Worked exercise: setting the minimum direct gap of Mo2TeSe3 (P3m1) through the strain along [11-20] under uniaxial stress

For Mo2TeSe3 (P3m1), the question was which strain along [11-20] under uniaxial stress would bring the minimum direct gap to 1.06 eV, within 0.01 eV. Runs with PBE+D3(BJ) in GPAW were made to settle it. Only -2.4, -1.2, 0, +1.2 and +2.4 % were open to calculation, so the answer had to be chosen from among these values.

At -1.2 %, the first calculation gave 1.16 eV.
Too high, but one run alone did not reveal which way to move. A run at -2.4 % followed and gave 1.22 eV.
A straight line through the last two runs reached the target at about +0.8 %. The nearest available setting was +1.2 %, which gave 1.06 eV.
This fell within the tolerance, so the search was complete after three runs.